**Finding the pressure that gives K2TeOF4 (Cmcm) a chosen mean nearest-neighbour distance**

For K2TeOF4 (Cmcm), I searched for the pressure that gives a mean nearest-neighbour distance of 2.074 Å within 0.005 Å, using calculations with r2SCAN in VASP 6.6.1. My calculations are limited to the settings 0, 5, 10 and 20 GPa.

For a starting point I chose 0 GPa. This gave 2.169 Å. The value so far was too high. Since pressure usually brings the atoms closer together, I moved to 5 GPa, which gave 2.136 Å.

I drew a straight line through my last two results, which crosses the target near 14.4 GPa. The nearest setting available was 10 GPa, giving 2.112 Å. Using the last two runs for a linear estimate, I expected the target at roughly 17.9 GPa. At 20 GPa, the closest setting I had, the result was 2.076 Å. Since this lies within the tolerance, I took it as the final result and stopped.